Calculations with AM05 in VASP are carried out on 10 crystals with the half-Heusler structure, one at a time, to find one with a band gap of 0.686 eV, within 0.030 eV. Values of the formation energy from earlier calculations are available for each candidate and are shown in the table below.

| candidate | formation energy (eV/atom) |
|---|---|
| ScAuSi | -0.70 |
| MgPtSb | -0.68 |
| ScAuSn | -0.80 |
| HfNiSi | -0.85 |
| PtReSb | 0.80 |
| HfPdGe | -0.75 |
| ScPtSb | -1.17 |
| MgInSb | 0.10 |
| MnPtSb | -0.28 |
| ScAuGe | -0.73 |

In earlier results for crystals with the half-Heusler structure, those with a higher formation energy have mostly shown a smaller band gap. The search makes use of this relation when selecting candidates.

The first calculation is carried out for MnPtSb and yields a band gap of 0.000 eV. Since the result falls short of the target, the next candidate should have a lower formation energy. HfNiSi, at -0.85 eV/atom, is selected and yields 0.705 eV. This crystal is therefore the one sought, and the search ends after two runs.